We used GPAW with PBEsol to work out which thickness of a film with (10-11) faces gave As3P (R-3m) a surface energy of 0.305 J/m², allowing 0.004 J/m² either way. Only the settings 5.4, 10.8, 16.2 and 21.7 Å are admissible for the calculations.

We started at 21.7 Å and got 0.390 J/m². That first run, at the outermost setting, gave a value that was too high. Nothing lay past it, so we went the other way to 10.8 Å, and the result was 0.339 J/m². The last change helped but fell short, so the next run went further, at 5.4 Å, and gave 0.304 J/m². This result was close enough to the target of 0.305 J/m², and the search ended after three runs.